## Selecting among crystals of space group Cc by formation energy

Which of 9 crystals of space group Cc has a formation energy of -1.930 eV/atom, within 0.090 eV/atom? Calculations in SevenNet 0.13.0 with SevenNet-l3i5 answer this, one candidate after another. The table below lists the mean atomic mass of each candidate. These values are already known.

| candidate | mean atomic mass (u) |
|---|---|
| Cu2GeSe3 | 72.77 |
| Ga2TeSeS | 75.62 |
| SiCO4 | 17.35 |
| SiO2 | 20.03 |
| CoNi2Ru | 69.35 |
| SiGeAs2O | 53.31 |
| Mg2SiSnO6 | 29.14 |
| NbAsO5 | 35.40 |
| GeCN2O | 25.73 |

Earlier results for crystals of space group Cc help here. In them, mean atomic mass and formation energy mostly increase together. The choice of candidate follows from this.

1. The first crystal tried is CoNi2Ru. The result is 0.086 eV/atom.
2. The value lies above the target. So the next candidate should have a lower mean atomic mass. We take Mg2SiSnO6, whose mean atomic mass is 29.14 u. The result is -2.310 eV/atom.
3. Drawing a straight line through the two latest results gives a mean atomic mass of about 35.52 u. The nearest candidate left is NbAsO5, with a mean atomic mass of 35.40 u. Its result is -1.731 eV/atom.

The closest result of the search was -1.731 eV/atom, found for NbAsO5. By the guiding rule and the values obtained, the wanted mean atomic mass lies between 29.14 u and 35.40 u. None of the untried candidates reaches that range. The search ends at this point.